At which biaxial strain in the (11-20) plane does the strain normal to the plane of BN (wurtzite) reach -0.38 %, within 0.04 %? Calculations with GFN1-xTB in tblite answer this. Settings other than -1.6, -0.8, +0.8 and +1.6 % are not available.

At -0.8 %, the first result is 0.23 %. With the value too high and given that a crystal that is stretched in a plane usually gets thinner across it, the next run uses +0.8 %. It gives -0.21 %. A straight line through the last two runs reaches the target at about +1.42 %. The nearest available setting, +1.6 %, gives -0.40 %. The result is within the tolerance, so the search stops here, after three runs.